**Finding the strain along [11-20] under uniaxial stress at which CaCN2 (R-3m) reaches a set volume per atom**

For CaCN2 (R-3m), find the strain along [11-20] under uniaxial stress at which the volume per atom comes to 14.68 Å³ within 0.02 Å³. Each run is a calculation with PBE in VASP. Runs can be done only at -2.4, -1.2, 0, +1.2 and +2.4 %.

A first calculation at −1.2 % yields 14.77 Å³. Next step: −2.4 %, chosen because the value is too high and stretching a crystal usually gives it more volume. This run gives 14.67 Å³. Here the result meets the target of 14.68 Å³ within the tolerance, and the search is finished. An interpolation between the runs puts exactly 14.68 Å³ at about −2.28 %.